## Worked example: searching crystals of space group R-3m that contain silver for a target density

Here is a search problem. Which of these 12 crystals of space group R-3m that contain silver has a density of 6.6 g/cm³ to within 0.1 g/cm³? We answer it with UPET 0.3.1 at the PET-OMat-S level, one candidate after another.

Each candidate's mean atomic mass is known in advance and listed here.

| candidate | mean atomic mass (u) |
|---|---|
| Ag2SeS | 82 |
| VAgP2 | 55 |
| AgSbSe2 | 97 |
| AlAg | 67 |
| NaAgCl2 | 50 |
| ScAgO2 | 46 |
| AgSbS2 | 73 |
| InAgSeS | 83 |
| Y4InAgHg2 | 122 |
| Li4AlCu2Ag | 36 |
| Li4InAgSn2 | 61 |
| AgSbTe2 | 121 |

For crystals of space group R-3m that contain silver, earlier results show the mean atomic mass and the density mostly rising together, so a higher mean atomic mass suggests a higher density. That guides our choice.

First up is Li4InAgSn2, with a result of 5.4 g/cm³.

This is too low, so a crystal with a higher mean atomic mass is chosen next: InAgSeS, with a mean atomic mass of 83 u. It gives 6.4 g/cm³.

Since the result is too low, AgSbSe2 comes next. Its mean atomic mass of 97 u is higher. The calculation gives 6.7 g/cm³.

The result is close enough, so the search can stop here with this crystal.